Searching crystals of three elements for a target heat capacity at 300 K

Among 11 crystals of three elements, one with a heat capacity at 300 K of 12.9 J/(K·mol of atoms) to within 0.4 J/(K·mol of atoms) is sought. Each candidate in turn is calculated with PBEsol in VASP. The table below lists the mean nearest-neighbour distance of each candidate, taken from calculations made earlier.

```
candidate	structure	mean nearest-neighbour distance (Å)
TaFeSb	half-Heusler	2.550
CoNi3Si8	Pm-3m	2.308
Sc4SN3	Pm-3m	2.332
La2SbAs	P4/mmm	3.144
Y2ZnCu	Heusler	3.009
Zn4Se3S	P-43m	2.379
NaPN2	I-42d	1.833
KCu4S3	P4/mmm	2.424
ZnIn2Te4	I-4	2.696
Sr2RuH6	Fm-3m	1.926
NaCaP	P-62m	2.885
```

Previous results for crystals of three elements show mean nearest-neighbour distance and heat capacity at 300 K rising mostly together, those with a larger mean nearest-neighbour distance having a higher heat capacity at 300 K. This guides the selection. The calculation for the first candidate, La2SbAs, yields 24.6 J/(K·mol of atoms). Since the value is too high, Sr2RuH6 is chosen next for its smaller mean nearest-neighbour distance of 1.926 Å. It yields 12.8 J/(K·mol of atoms). With this result the search is complete after two runs, and this crystal is the one sought.